Searching among crystals of space group R-3m for a given minimum direct gap

Which of 16 crystals of space group R-3m has a minimum direct gap of 5.045 eV, within 0.090 eV? The minimum direct gap is calculated for one candidate at a time with r2SCAN+rVV10 in VASP. Before these calculations, the structures were relaxed with a different method, PBEsol. Below, each candidate is listed with its mean atomic mass, which is known beforehand.

| candidate | mean atomic mass (u) |
|---|---|
| MgZnSe2 | 61.91 |
| Pb5Te4Se | 162.54 |
| HfSnO4 | 60.20 |
| Ba10P5Br4Cl | 94.16 |
| YGaN2 | 46.66 |
| K2CaC2O6 | 21.66 |
| Ba2SO | 80.68 |
| YCuO2 | 46.11 |
| AgBiS2 | 95.24 |
| ScGaN2 | 35.67 |
| ScAlN2 | 24.99 |
| YTlTe2 | 137.12 |
| NaInS2 | 50.48 |
| Mg3ZnSn2O8 | 35.98 |
| Y3In2N5 | 56.64 |
| HfTiO4 | 48.39 |

Earlier results for crystals of space group R-3m show that those with a higher mean atomic mass mostly have a smaller minimum direct gap. This guides the choice of the next candidate.

First, ScGaN2 is calculated. Its minimum direct gap is 3.366 eV. The value falls short of the target. Next is K2CaC2O6, which has a lower mean atomic mass (21.66 u), and it gives 5.049 eV. Since the value is within the tolerance, this crystal is the answer, and no further crystals need to be checked.